**The band gap of crystals of space group P-43m that contain carbon: locating a target value**

Exercise: which of 11 crystals of space group P-43m that contain carbon has a band gap of 4.54 eV, within 0.20 eV? The band gap is calculated with GFN1-xTB in tblite 0.8.0, one candidate at a time.

Earlier calculations give the mean nearest-neighbour distance of each candidate. They are listed below.

<table>
<tr><th>candidate</th><th>mean nearest-neighbour distance (Å)</th></tr>
<tr><td>SiGe3C4</td><td>1.9568</td></tr>
<tr><td>SiC7</td><td>1.6363</td></tr>
<tr><td>Si3GeC4</td><td>1.9457</td></tr>
<tr><td>Si4Ge3C</td><td>2.2021</td></tr>
<tr><td>GeC7</td><td>1.6467</td></tr>
<tr><td>Ge3C5</td><td>1.7637</td></tr>
<tr><td>Ge5C3</td><td>2.1270</td></tr>
<tr><td>Si3SnC4</td><td>1.9447</td></tr>
<tr><td>Si3PbC4</td><td>1.9804</td></tr>
<tr><td>Si3C5</td><td>1.7451</td></tr>
<tr><td>Ge7C</td><td>2.3069</td></tr>
</table>

To choose, we look at earlier results for crystals of space group P-43m that contain carbon. There, a smaller band gap mostly goes with a larger mean nearest-neighbour distance.

1. We start with Si3GeC4. The result is 2.22 eV.
2. The result lies below the target. So we turn to SiC7, which has a smaller mean nearest-neighbour distance of 1.6363 Å. Its value is 4.64 eV.

This crystal is the one we were looking for.